# Screening crystals that contain magnesium by formation energy

Which of these 9 crystals that contain magnesium has a formation energy of -0.476 eV/atom, give or take 0.100 eV/atom? We work through them one by one with MACE-MPA-0+D3(BJ) runs in MACE 0.3.16.

From earlier calculations we already know the mean nearest-neighbour distance for every candidate. Here they are:

| candidate | mean nearest-neighbour distance (Å) |
|---|---|
| MgZn2CdO4 (Pm) | 2.0043 |
| MgZn2CdTe4 (Pm) | 2.6929 |
| Mg2Cd6Te3Se4S (Cm) | 2.6211 |
| Sr2MgB2O6 (C2/m) | 1.6677 |
| Mg4TiSiO8 (F-43m) | 1.8421 |
| MgZn2O3 (P3m1) | 1.9817 |
| MgZnGa4O8 (F-43m) | 1.9885 |
| Mg2Zn4Te3Se3 (P3m1) | 2.5398 |
| MgZnSn2O6 (R3) | 2.0472 |

Earlier results for crystals that contain magnesium show that those with a larger mean nearest-neighbour distance mostly have a higher formation energy, which helps pick the next candidate.

Starting with MgZnSn2O6: -2.053 eV/atom. Below target. Next is Mg2Cd6Te3Se4S, with a larger mean nearest-neighbour distance (2.6211 Å). Result: -0.634 eV/atom. Drawing a straight line through the two latest points suggests a mean nearest-neighbour distance near 2.6850 Å. So next is MgZn2CdTe4 (2.6929 Å): -0.468 eV/atom. That settles it: this is the crystal we were looking for.